Calculations with PET-OMAD-S in UPET 0.3.1 were used to establish at which pressure the density of BaO (NiAs type) comes to 7.17 g/cm³, with a tolerance of 0.05 g/cm³. No settings other than 0, 4, 8, 12 and 16 GPa are accessible in the calculations.

An initial calculation at 0 GPa resulted in 6.32 g/cm³. Because pressure raises the density, a result that is too low indicates on which side the next setting lies. 4 GPa was therefore run, giving 6.65 g/cm³. From a straight line through the last two points, the target is expected at approximately 10.3 GPa, so the nearest available setting, 12 GPa, was used next, giving 7.18 g/cm³. With this result inside the tolerance, the search was concluded after three runs.